Among 13 crystals of four elements, we seek a minimum direct gap of 3.20 eV, allowing a deviation of 0.10 eV. Calculations with AM05 in Quantum ESPRESSO proceed one candidate at a time. All structures enter these calculations after a prior relaxation with PBE.

We know the mean atomic mass of all candidates in advance, as the table below shows.

| candidate | mean atomic mass (u) |
|---|---|
| YSc2Al3O9 (Cmmm) | 26.92 |
| LuYAl2O6 (P-3m1) | 41.38 |
| TiSnPb2O6 (Pmm2) | 67.70 |
| Mg2TiGeO6 (R3) | 26.51 |
| LuScAl2O6 (P-3m1) | 36.99 |
| LaYAl2O6 (I-42m) | 37.78 |
| ScAlIn2O6 (R3) | 39.76 |
| Sc2GaInN4 (Pmm2) | 41.31 |
| LaScSi2O7 (C2) | 32.00 |
| Lu4PClO4 (C2/m) | 83.03 |
| Sr2ZrHfO6 (P4/mmm) | 54.09 |
| Ta2NbVO10 (Amm2) | 47.55 |
| Cs2InCuBr6 (I4/mmm) | 92.36 |

The choice of the next candidate follows a trend seen in earlier results for crystals of four elements: a higher mean atomic mass mostly comes with a smaller minimum direct gap.

We begin with Sc2GaInN4, which gives 1.64 eV. The value lies below the target. We therefore choose Mg2TiGeO6, with a lower mean atomic mass of 26.51 u, and obtain 3.22 eV. Here the result agrees with the target of 3.20 eV, which identifies this crystal as the one sought.